Exercise: which of 10 crystals of space group R3m has a transverse speed of sound of 1.941 km/s, within 0.100 km/s? The transverse speed of sound is calculated one candidate at a time with PET-OMAD-S in UPET.

The table lists the volume per atom of every candidate, taken from earlier calculations.

\begin{tabular}{lr}
\hline
candidate & volume per atom (Å³) \\
\hline
ZrMoCN & 11.022 \\
MgCd3SeS3 & 24.979 \\
TaZnSb2 & 28.836 \\
GeTe & 26.107 \\
Si4Ge4SnC & 20.092 \\
Si4SnC5 & 11.406 \\
Hg4Te3Se & 33.170 \\
GaHgSbTe & 31.338 \\
MgPb4Te2Se3 & 28.662 \\
In2AsP & 26.782 \\
\hline
\end{tabular}

In earlier results for crystals of space group R3m, crystals with a larger volume per atom mostly have a lower transverse speed of sound. This rule, which applies to crystals of space group R3m, directs the search.

Start with TaZnSb2. The result is 0.485 km/s.

The result is below target, so a smaller volume per atom is called for. Si4Ge4SnC has 20.092 Å³ and comes out at 2.853 km/s.

From the last two results, a linear estimate gives a volume per atom of roughly 23.460 Å³. Among the candidates left, MgCd3SeS3 is nearest with 24.979 Å³. The result is 1.888 km/s.

Since this agrees with the target 1.941 km/s, the crystal sought has been found.